Target: a transverse strain of 0.13 % for TaZn2 (cubic Laves), with a tolerance of 0.02 %. The setting to vary is the strain along [111] under uniaxial stress, and the calculations use r2SCAN+SOC in the unnamed plane-wave code. The settings available for the runs are -1, -0.5, +0.5 and +1 %, and no others.

The search opens with a run at -1 %, which gives 0.25 %.

The current value is too high. From physics, a crystal that is stretched in one direction usually shrinks across it. That points us to -0.5 %, and the run gives 0.12 %.

This is within the tolerance, so the search ends here.

Interpolation between the runs puts the exact value of 0.13 % at roughly -0.538 %.